**Finding the strain along [111] under uniaxial stress that gives BaZrO3 (cubic perovskite) a target density**

For BaZrO3 (cubic perovskite) we ask which strain along [111] under uniaxial stress gives a density of 6.23 g/cm³ within 0.01 g/cm³. The answer comes from a series of PBEsol calculations carried out in Quantum ESPRESSO 7.5. Keep in mind that runs are possible only at -2.4, -1.2, 0, +1.2 and +2.4 %.

We begin with +2.4 %, which gives 6.20 g/cm³. The value so far is too low. Since stretching a crystal usually lowers its density, the next run uses 0 %, which gives 6.27 g/cm³.

The linear estimate from the two latest results is about +1.4 %. The closest setting to that is +1.2 %, which gives 6.23 g/cm³. With this, we are within the tolerance of the target, and no further runs are needed.